To determine at which biaxial strain in the (001) plane the minimum direct gap of Sn4TeSe2S5 (Cm) comes to 0.405 eV (within 0.010 eV), we performed a series of r2SCAN calculations with GPAW. Runs can be carried out only at 0, +0.75, +1.5 and +2.25 %, with no intermediate settings.

Starting at 0 %, we obtain 0.372 eV.

With the first run placed at one end of the range of settings and its result too low, all remaining candidates lie on a single side. Among them, +0.75 % comes next, and it gives 0.435 eV. Neither 0 % nor +0.75 %, which are adjacent among the available settings, brings the result within the tolerance, even though the target of 0.405 eV lies between their results. The closest is +0.75 %, with 0.435 eV. On a straight line between the two results, the target would be reached at about +0.39 %.